Calculations with r2SCAN+SOC in the unnamed code were used to find at which pressure the lattice parameter c of WO3 (Pbcn) came to 7.36 Å, within 0.01 Å. The available settings were limited to 0, 4, 8 and 12 GPa, and no runs were made at other values.

Starting at 0 GPa, the calculation returned 7.47 Å.

4 GPa was tried next and gave 7.36 Å. It had been chosen because the value was too high and because pressure usually shortens the lattice parameters. With this value inside the tolerance, the search was complete after two runs.